**Search over biaxial strain in the (0001) plane for a set in-plane stress of In2BiSb (R3m)**

The question is which biaxial strain in the (0001) plane brings the in-plane stress of In2BiSb (R3m) to -1.255 GPa, within 0.100 GPa. Calculations with PBE+D3(BJ) in CP2K answer it. The available settings are -1.6, -0.8, +0.8 and +1.6 %. No others can be run.

The search starts at -0.8 %. The result is -0.628 GPa. The value so far is too high. It is known that more stretching needs more tensile stress. This points to -1.6 %. The run there gave -1.275 GPa. This meets the target of -1.255 GPa within the tolerance. The search stops after two runs.